Target: effective electron mass of 0.35 mₑ ± 0.02 mₑ among 11 crystals of space group C222. Candidates are calculated one by one with PBE in Quantum ESPRESSO.

The table lists the minimum direct gap of each candidate, taken from earlier calculations.

| candidate | minimum direct gap (eV) |
|---|---|
| ZrTi3O8 | 2.3 |
| SnC2O6 | 2.2 |
| Ge2SnO6 | 2.4 |
| GePb2O6 | 0.7 |
| GeC2O6 | 4.1 |
| Sn2CO6 | 1.6 |
| HfTi2O6 | 3.8 |
| Si2SnO6 | 3.2 |
| Hf2GeO6 | 4.5 |
| Al4Ga2As4PN | 0.3 |
| Si2CO6 | 6.1 |

For crystals of space group C222, earlier results link minimum direct gap and effective electron mass: where the minimum direct gap is larger, the effective electron mass is mostly larger as well. This sets the order of the search.

1. Run 1, HfTi2O6: 1.29 mₑ.
2. Too high. Al4Ga2As4PN, whose minimum direct gap is 0.3 eV, is smaller in minimum direct gap and gives 0.07 mₑ.
3. A linear estimate puts the target at a minimum direct gap of about 1.1 eV. GePb2O6 comes nearest with 0.7 eV and yields 0.34 mₑ.

This crystal is the one that was looked for, and the search ends.